Finding the wanted ionisation energy among films that contain magnesium

Which of 13 films that contain magnesium has an ionisation energy of 3.322 eV, within 0.200 eV? We calculate the ionisation energy for one candidate at a time with HSE06 in VASP.

For each candidate the band gap is already known from previous calculations, as shown below.

| candidate | crystal structure | film | band gap (eV) |
|---|---|---|---|
| Ba2MgAs2(100) | Cmc2_1 | 9.1 Å | 1.0 |
| MgZn3Cd2S6(10-10) | P31m | 17.6 Å | 3.2 |
| MgZn2P2(11-20) | P-3m1 | 7.8 Å | 1.6 |
| Mg2ZnCdSe4(100) | I-42m | 14.8 Å | 1.5 |
| Mg2C(111) | antifluorite | 9.4 Å | 1.2 |
| La2MgHfO6(11-20) | R-3 | 11.4 Å | 5.2 |
| Mg2AlAgS4(100) | I-42m | 14.2 Å | 2.5 |
| MgZnSe2(110) | I-42d | 4.1 Å | 3.8 |
| Mg2CdHgTe4(11-20) | P3m1 | 4.6 Å | 3.0 |
| BaMgF4(010) | Cmc2_1 | 21.9 Å | 8.6 |
| MgTe(11-20) | NiAs type | 8.4 Å | 2.5 |
| Mg2V2O7(110) | C2/m | 15.1 Å | 4.4 |
| Mg2InCuS4(100) | I-42m | 14.0 Å | 2.3 |

Earlier results for films that contain magnesium show that those with a larger band gap mostly have a higher ionisation energy. This guides the choice of the next candidate.

For La2MgHfO6(11-20), the first candidate, the calculation gives 6.715 eV. Since the value is above the target, the next choice is Mg2C(111), whose band gap is smaller at 1.2 eV. The result is 3.226 eV. The search ends with this crystal, which meets the target after two runs.